For SrS (rock salt), the question was at which pressure its minimum direct gap would equal 4.461 eV, within 0.009 eV. It was answered with G0W0@PBE calculations run in ABINIT. The crystal structures had been relaxed with r2SCAN before these calculations. No runs were possible at settings other than 0, 1.5, 3 and 4.5 GPa.

The first calculation was done at 4.5 GPa and gave 4.406 eV. Starting from an extreme setting gave a value that was too low. With every remaining setting on one side, 3 GPa was tried next, and the result was 4.463 eV. This met the target within the tolerance. In all, two runs were made. By interpolation between the runs, the value would be exactly 4.461 eV at about 3.05 GPa.